Looking for a minimum direct gap of 1.61 eV within 0.20 eV among 12 crystals that contain silicon, calculating one candidate at a time with PBE0@PBE in GPAW. The structures used here were relaxed with PBEsol first.

Here is the mean atomic mass for every candidate, known before the search:

```
candidate  structure  mean atomic mass (u)
Si7Ge          P-4m2                 33.65
K2Si2O5       I4_1/a                 23.82
SiGeSn2O8       Pmmm                 38.84
Hf5SiN8        F-43m                 73.76
SiGe3            R3m                 61.49
SiO2          P6_422                 20.03
LuTaSi2O8      I-4m2                 45.01
SrAlSiH         P3m1                 35.92
SiC5N8           I-4                 14.30
SnSiO4        I4_1md                 35.13
Si3Ge            R3m                 39.22
Si5GeC6         P31m                 23.76
```

In earlier results for crystals that contain silicon, those with a higher mean atomic mass mostly showed a smaller minimum direct gap. So we lean on the mean atomic mass when choosing. Starting with SrAlSiH: 2.37 eV. The last result is above the target, so the search moves to a higher mean atomic mass. Si3Ge, with 39.22 u, gives 2.38 eV. The result for Si3Ge goes against the guide, so there is more at play than mean atomic mass. We keep going. Since the value exceeds the target, the next candidate is SiGe3, whose mean atomic mass is higher at 61.49 u. Its result is 1.56 eV. This is the crystal we were looking for, found after three runs.